This section follows a search for the strain along [010] under uniaxial stress that brings the band gap of Sc2GeTe3Se (Imm2) to 0.405 eV, with a tolerance of 0.005 eV, based on r2SCAN runs in VASP. Runs are available at -1.6, -0.8, 0, +0.8 and +1.6 % and at no other settings, which means the setting in question can only be one of these.

A first calculation at -1.6 % yields 0.363 eV.
With the first run placed at an extreme setting and its result too low, the remaining choices all lay on one side of it. The search therefore continued with -0.8 %, and the result there was 0.393 eV.
Continuing in the same direction, the next run at 0 % gives 0.419 eV.
The settings -0.8 % and 0 % sit next to each other and their results enclose 0.405 eV, but both fall outside the tolerance. Of the two, -0.8 % comes closest, at 0.393 eV. A straight line drawn between the results meets the target at roughly -0.43 %.